Using PBEsol in VASP, I search for the share of Sb replaced by P at which the longitudinal speed of sound of GaSb (zinc blende) equals 5.294 km/s, within 0.100 km/s. The settings at which I am able to carry out runs are 0, 25, 50, 75 and 100 %.

My first run is at 0 %. The result is 4.069 km/s. At the extreme setting I started from, the result was too low. With just one direction left open, 50 % is next, and it gives 4.792 km/s. From the last two runs, a straight line suggests about 85 %. I take 75 %, the nearest available setting, which gives 5.363 km/s. That is close enough to the target of 5.294 km/s, and I stop after three runs.

The following table gives all of these runs in the order in which I made them.

| share replaced (%) | longitudinal speed of sound (km/s) |
|---|---|
| 0 | 4.069 |
| 50 | 4.792 |
| 75 | 5.363 |